Target minimum direct gap of TaNb2VO10 (Amm2): scan over biaxial strain in the (100) plane

This search looked for the biaxial strain in the (100) plane at which TaNb2VO10 (Amm2) had a minimum direct gap of 1.81 eV, within 0.02 eV. All runs used PBEsol in Quantum ESPRESSO. Runs could be carried out only at -1, 0, +1 and +2 %.

The first run, at 0 %, gave 1.93 eV. Because the value was too high and one run could not tell the direction, the next run was placed at +1 %. It gave 1.82 eV. The value fell within the tolerance around the target of 1.81 eV, which ended the search.